The aim is to find, among 16 crystals of space group Pmm2 that contain platinum, one whose density comes to 12.061 g/cm³, within 0.300 g/cm³. I ran PET-OMat-S in UPET for one candidate at a time.

The table below gives the known mean atomic mass of every candidate.

<table>
<tr><th>candidate</th><th>mean atomic mass (u)</th></tr>
<tr><td>Mn3NiPdPt</td><td>87.50</td></tr>
<tr><td>Ni2PtSi</td><td>85.14</td></tr>
<tr><td>Co3Ni2Pt3</td><td>109.93</td></tr>
<tr><td>MnNi4PdPt2</td><td>98.29</td></tr>
<tr><td>CoPtIrRuSi8</td><td>64.33</td></tr>
<tr><td>Cu4Ag3Pt</td><td>96.61</td></tr>
<tr><td>FeNiPt2</td><td>126.17</td></tr>
<tr><td>Fe3CoNi4Pt4</td><td>103.46</td></tr>
<tr><td>LaPt2SiGe</td><td>125.96</td></tr>
<tr><td>Co4NiCu5Pt2</td><td>83.53</td></tr>
<tr><td>Co4Cu5Pt3</td><td>94.89</td></tr>
<tr><td>PtIrW2</td><td>188.75</td></tr>
<tr><td>MnCoPdPt</td><td>103.84</td></tr>
<tr><td>NiPtSiGe</td><td>88.62</td></tr>
<tr><td>Al6Co2Ni2CuPt</td><td>54.65</td></tr>
<tr><td>Fe2Ni3Pd2Pt</td><td>86.96</td></tr>
</table>

I chose candidates using a trend from earlier results for crystals of space group Pmm2 that contain platinum. Within this group, a higher mean atomic mass is mostly accompanied by a higher density.

1. For the first candidate, NiPtSiGe, I obtained 10.370 g/cm³.
2. Since the result was too low, the next candidate needed a higher mean atomic mass. I chose MnCoPdPt, with 103.84 u, and got 12.248 g/cm³.

That matches the target of 12.061 g/cm³ within the tolerance, which makes this crystal the one sought. The search took two runs.